### Finding the biaxial strain in the (0001) plane at which WPb2 (P6_222) reaches a target in-plane stress

The exercise asked at which biaxial strain in the (0001) plane the in-plane stress of WPb2 (P6_222) reached 1.28 GPa, within 0.30 GPa. Calculations with PBEsol in VASP 6.6.1 were used to answer it. The available settings were -2, -1, +1 and +2 %, and no calculations were made between or beyond them.

Starting at +2 %, we found 2.51 GPa. At this stage the value was too high. It is known that more stretching needs more tensile stress. The search therefore continued with -1 %, and the result was -1.56 GPa. From the last two runs, a linear estimate put the target at about +1.1 %. The nearest setting we could use was +1 %. It gave 1.33 GPa. This was within the tolerance of the target, and the search ended after three runs.